Adjustment of strain along [001] under uniaxial stress to reach a target density of states near the Fermi level in LaPdRuSn2 (I-4m2)

The aim is to determine at which strain along [001] under uniaxial stress the density of states near the Fermi level of LaPdRuSn2 (I-4m2) reaches 0.77 states/eV per atom, within 0.01 states/eV per atom. This is addressed with calculations at the PBE level in VASP. Calculations are available only at -1.6, -0.8, 0, +0.8 and +1.6 %.

Starting at 0 %, the calculation gives 0.73 states/eV per atom. The value lies below the target, but with only one point the direction in which to proceed is undetermined. A run at -0.8 % gives 0.77 states/eV per atom. This lies within the tolerance, and no further runs are required.